Finding the biaxial strain in the (11-20) plane for a target in-plane stress in Zr2WMo3N6 (P3m1)

At which biaxial strain in the (11-20) plane does the in-plane stress of Zr2WMo3N6 (P3m1) come to 12.11 GPa, within 1.00 GPa? This is answered with calculations in UPET, using PET-OMat-S. Runs can be carried out at -2, -1, +1 and +2 % and at no other settings.

The search starts at +1 %. The result is 6.26 GPa.

The last value was too low. It is known that more stretching needs more tensile stress. We therefore try +2 %. With this setting the result is 12.27 GPa.

That meets the target of 12.11 GPa. No further runs are needed.